Find one of 13 crystals that contain lithium whose maximum zone-centre phonon frequency without LO shift is 743 cm⁻¹, within 20 cm⁻¹. You compute the candidates one after another using revPBE in SIESTA. The table below lists the volume per atom of each candidate, taken from earlier calculations.

| candidate | structure | volume per atom (Å³) |
|---|---|---|
| LiPd3 | Cu3Au type | 14.965 |
| LiAl2Pd | Heusler | 14.562 |
| LiBiO3 | R-3 | 13.848 |
| LiRhO2 | Fd-3m | 10.080 |
| Na2LiNbO4 | P-6m2 | 13.530 |
| LiCrAsI | P3m1 | 22.979 |
| LiCrAsBr | P3m1 | 20.498 |
| Li3Cd | Fm-3m | 18.405 |
| Li3Au | Fm-3m | 15.833 |
| KLiTa2O6 | R3 | 13.039 |
| LiAl | Fd-3m | 16.373 |
| Li2ScAlO4 | P-3m1 | 11.700 |
| Li3Hg | Fm-3m | 16.946 |

Past results for crystals that contain lithium guide the search. In these crystals a larger volume per atom mostly means a lower maximum zone-centre phonon frequency without LO shift.

You start with Li3Hg, which gives 384 cm⁻¹.

The result lies below the target. You move to a smaller volume per atom and pick Li2ScAlO4 (11.700 Å³), which yields 916 cm⁻¹.

Joining the last two results by a straight line, you expect the target at a volume per atom of about 13.406 Å³. You pick Na2LiNbO4, at 13.530 Å³, and get 750 cm⁻¹.

The value is close enough to 743 cm⁻¹, so this crystal is the answer.